### Effect of pressure on the density of WO3 (Pbcn)

The question is which pressure brings the density of WO3 (Pbcn) to 7.9 g/cm³, within 0.1 g/cm³. It is answered with HSE06 in the unnamed plane-wave code. Values are available at 0, 4, 8 and 12 GPa. Other settings have no entries.

First run: at 0 GPa, 7.0 g/cm³.

The last value was too low. It is known that pressure raises the density. The next run therefore uses 4 GPa, and the result is 7.5 g/cm³.

The last two runs give a linear estimate of about 7.2 GPa. The next run is at 8 GPa, the nearest available setting. It gives 7.9 g/cm³.

That is within the tolerance. In total the search took three runs.